The search covers 11 crystals that contain antimony for a mean nearest-neighbour distance of 2.6689 Å ± 0.0200 Å. Each candidate is calculated separately with PBE+D3(BJ) in GPAW. Known mean atomic mass for all candidates is listed below.

| candidate | mean atomic mass (u) |
|---|---|
| GaSbSe2S (Pm) | 76.3 |
| AlB3Sb4 (P-6m2) | 68.3 |
| NbSbI (P3m1) | 113.9 |
| LiSbSe2 (P4/nmm) | 71.7 |
| VBi2SbI2 (P-6m2) | 140.7 |
| AgSbI2Cl2 (P3m1) | 92.4 |
| Sb4Te3S3 (C2/m) | 96.6 |
| Sb4Se3S3 (P2/m) | 82.0 |
| Sb2TeSeS (R3m) | 96.4 |
| Sb6TeSe5 (P3m1) | 104.4 |
| SnPbSb2 (R3m) | 142.4 |

In earlier results for crystals that contain antimony, the mean atomic mass and the mean nearest-neighbour distance mostly rise together. A candidate with a higher mean atomic mass is therefore expected to have a larger mean nearest-neighbour distance.

1. AgSbI2Cl2 is calculated first and gives 2.8742 Å.
2. To bring the value down, LiSbSe2 (mean atomic mass 71.7 u, so lower) is tried: 2.6745 Å.

That meets the target within the tolerance. This crystal is the one sought, and the search ends here.